Which of 10 crystals of space group Aem2 has a band gap of 1.419 eV, within 0.050 eV? The band gap is calculated for one candidate at a time with PBEsol in VASP.

The mean nearest-neighbour distance of each candidate, known from earlier calculations, is listed below.

```
candidate,mean nearest-neighbour distance (Å)
ZrZnCu2Se4,2.396
GaInHgS4,2.359
MgZnSnSe4,2.496
ZnCu2GeS4,2.261
SrHfBi2Sb2,3.041
GaInHgSe4,2.494
CdSnAs2,2.604
Cu2HgGeTe4,2.571
MgAg2SiS4,2.260
GaInHgTe4,2.700
```

Candidates are selected according to a trend among crystals of space group Aem2: earlier results show that a larger mean nearest-neighbour distance mostly goes with a smaller band gap.

Starting with Cu2HgGeTe4, the result is 0.000 eV. Since the value is too low, MgAg2SiS4 follows, with its smaller mean nearest-neighbour distance of 2.260 Å. The result is 1.426 eV. It is thus the crystal sought, found after two runs.